Here's the question: at which biaxial strain in the (001) plane does the volume per atom of Pt (fcc) reach 14.91 Å³, to within 0.01 Å³? We answer it with PET-OMAD-S calculations in UPET 0.3.1. Here the choice is fixed in advance: a run is possible at -1.5, -1, -0.5 and 0 % and at no other setting.

Our first run is at 0 %, and it returns 15.00 Å³. We are too high at this point. The physics helps here: stretching a crystal usually gives it more volume. So we move to −0.5 %, and that gives 14.97 Å³. A straight line through the last two runs hits the target at about −1.50 %. The nearest available setting is −1.5 %, and there we get 14.91 Å³. That is within the tolerance, so we stop.